**Tuning the band gap of K2Hg3Ge2S8 (C2) by strain along [100] under uniaxial stress**

The aim is to find the strain along [100] under uniaxial stress at which K2Hg3Ge2S8 (C2) has a band gap of 1.420 eV, within 0.002 eV. Method: PBEsol in VASP. The available settings are -3, -1.5, 0, +1.5 and +3 %, and no others can be run.

A run at 0 % yields 1.435 eV. The value is above the target. With one run the direction is unknown, so a second run follows at -1.5 %. It gives 1.464 eV. Moving the other way, to +1.5 %, gives 1.425 eV, after the last step led away from the target. The step helped but not enough. Going further, to +3 %, gives 1.420 eV. The result lies within the tolerance, so no further run is needed.